The minimum direct gap across crystals that contain arsenic: a search for a set value

This search looks for a crystal with a minimum direct gap of 1.097 eV, within 0.080 eV, among 13 crystals that contain arsenic. Each candidate is calculated separately with r2SCAN+D3(BJ)-ATM as implemented in the unnamed plane-wave code. Earlier calculations give the following values of mean nearest-neighbour distance for the candidates.

```
candidate      structure  mean nearest-neighbour distance (Å)
In2AsP            Pmn2_1                               2.5690
Al7AsP6               Cm                               2.3684
GaAs            wurtzite                               2.4417
InAs         zinc blende                               2.6347
Al3GaSb2AsP           Pm                               2.4646
In3AsP2             Imm2                               2.5611
Li4AsH            I4_1/a                               1.9714
InAs            wurtzite                               2.6326
Al2AsP            Pmn2_1                               2.3840
AlAs            wurtzite                               2.4476
Ga3InAsP3           Amm2                               2.3836
GaIn3As3P           Amm2                               2.5024
Ga4SbAs2P           Amm2                               2.4256
```

Within crystals that contain arsenic, earlier results associate a larger mean nearest-neighbour distance mostly with a smaller minimum direct gap, which guides the choice.

The first calculation, for In3AsP2, gives 0.741 eV.

The result is too low. The next candidate therefore has a smaller mean nearest-neighbour distance: Al3GaSb2AsP, at 2.4646 Å, which gives 1.153 eV.

With this result the target of 1.097 eV is met within the tolerance, and the search among the crystals ends here.